Determination of the strain along [110] under uniaxial stress that yields a target density in Zn2CuAg (P4/mmm)

Calculations with MACE-MPA-0 in MACE are used to find the strain along [110] under uniaxial stress at which the density of Zn2CuAg (P4/mmm) is 8.53 g/cm³, within 0.01 g/cm³. Within the present scheme, calculations are possible exclusively at 0, +1.5, +3 and +4.5 %.

The first run, at +3 %, gives 8.56 g/cm³. The current value is too high. It is known that stretching a crystal usually lowers its density. The search therefore moves to +4.5 %, which yields 8.53 g/cm³. The result is within the tolerance, so the search is complete after two runs.